In this exercise, we search 13 crystals that contain tantalum for one with a bulk modulus of 150.55 GPa, to within 7.00 GPa. Each candidate is calculated separately with PET-OMAD-S in UPET.

From earlier calculations we already know the mean nearest-neighbour distance of every candidate. Here they are:

```
candidate   structure  mean nearest-neighbour distance (Å)
TiTa2Al8Mo       Imm2                                 2.67
Ta3MoSe6           R3                                 2.55
Ta4NbC5          C2/m                                 2.21
TaNb2Al2W3         C2                                 2.59
Ta2VMoC2         P3m1                                 2.11
TaNb3Al8           Cm                                 2.69
HfTiTaN3        P-3m1                                 2.17
Ta2Al3C4     P6_3/mmc                                 2.05
TiTaNb2          Pmmm                                 2.81
Ta5VN6             Cm                                 2.06
TaMo3N4         P-3m1                                 2.16
TiTa2N         P4/nmm                                 2.21
HfTa2Si6         C222                                 2.58
```

For crystals that contain tantalum, a larger mean nearest-neighbour distance mostly goes with a lower bulk modulus, according to earlier results. This helps us decide which candidate to try.

Starting with HfTiTaN3, we get a bulk modulus of 276.70 GPa. Too high. Next is TiTa2Al8Mo, whose mean nearest-neighbour distance is larger, at 2.67 Å. Its result is 128.06 GPa. A linear estimate gives a mean nearest-neighbour distance of about 2.59 Å for the target. The nearest remaining candidate is TaNb2Al2W3 (2.59 Å), which gives 196.04 GPa. This is where the search stops without a match. Going by the results so far and the rule we used to pick candidates, the crystal we want should have a mean nearest-neighbour distance between 2.59 Å and 2.67 Å. None of the untried candidates falls in that window. The closest we got was TiTa2Al8Mo, with 128.06 GPa.